The task is to find the biaxial strain in the (001) plane that brings the minimum direct gap of Ga2CdSe4 (I-4) to 2.164 eV. A deviation of up to 0.010 eV is accepted. We use HSE06 in VASP. These calculations start from structures relaxed beforehand with r2SCAN. The calculations can be done at 0, +1.5, +3 and +4.5 % only.

The search begins at +3 %, with a result of 2.287 eV.

This value is too high. With only one run, the direction is open. A second run at +4.5 % gives 2.159 eV. The result lies within the tolerance. No further runs are needed.